The question considered here is which pressure gives TiSnPbC (P3m1) a density of 7.597 g/cm³, to within 0.020 g/cm³. It is answered with MACE-MPA-0 calculations carried out in MACE. The set of settings at which calculations were possible is limited to 0, 1, 2 and 4 GPa.

A first run is made at 0 GPa, giving 7.487 g/cm³. Given that the present result is too low, and given that pressure raises the density, the appropriate next setting is 2 GPa. It gives 7.689 g/cm³. A linear estimate from the last two runs places the target near 1.1 GPa. The closest setting that can be used is 1 GPa, and there the value is 7.591 g/cm³. Since this agrees with the target of 7.597 g/cm³ to within the tolerance, the search concludes after three runs.

All of the calculations mentioned in the preceding paragraphs are summarised below in chronological order.

<table>
<tr><th>pressure (GPa)</th><th>density (g/cm³)</th></tr>
<tr><td>0</td><td>7.487</td></tr>
<tr><td>2</td><td>7.689</td></tr>
<tr><td>1</td><td>7.591</td></tr>
</table>